This workflow looks for the biaxial strain in the (001) plane that brings the volume per atom of In5AsP4 (I-4m2) to 26.6 Å³, allowing a deviation of 0.1 Å³, and answers the question with r2SCAN calculations in VASP 6.6.1. Runs are possible only at the following settings: -1.5, -0.75, 0, +0.75 and +1.5 %.

The initial run is made at 0 % and returns 26.3 Å³.

It is known that stretching a crystal usually gives it more volume. With the value so far too low, the workflow continues on the side this indicates and calculates +1.5 %, which yields 26.6 Å³.

The value is close enough to the target, and the workflow ends the search at this point.